Screening films with (001) faces that contain silicon for a target work function

The question is which of 9 films with (001) faces that contain silicon has a work function of 2.8 eV, within 0.1 eV. The work function is calculated with PBEsol in VASP 6.6.1, one candidate at a time.

Previous calculations have already provided the mean nearest-neighbour distance of all candidates, as shown here:

| candidate | crystal structure | film | mean nearest-neighbour distance (Å) |
|---|---|---|---|
| TiNiSi2(001) | – | 10 Å, Ti at the surface | 2.351 |
| CaSi(001) | Cmcm | 3.9 Å | 2.654 |
| FeCo3Si4(001) | – | 9 Å, Fe at the surface | 2.287 |
| OsSi(001) | P2_13 | 4.7 Å | 2.425 |
| NiRuSi2(001) | P2_1 | 13.7 Å | 2.359 |
| HfPdSi(001) | Pnma | 7.5 Å | 2.543 |
| Hf3NiPd3Si2(001) | – | 11 Å, Ni at the surface | 2.498 |
| CoPdSi2(001) | P2_1 | 4.6 Å | 2.326 |
| NiSi(001) | Pmmn | 9.4 Å | 2.337 |

For films with (001) faces that contain silicon, previous results suggest that the mean nearest-neighbour distance and the work function tend to move in opposite directions. So a candidate with a larger mean nearest-neighbour distance is likely to have a smaller work function. The first candidate is CoPdSi2(001), and its work function comes out at 4.8 eV. Too high. A larger mean nearest-neighbour distance should help, so CaSi(001) is next, with a mean nearest-neighbour distance of 2.654 Å, and it gives 2.8 eV. So this crystal is the one, found after two runs.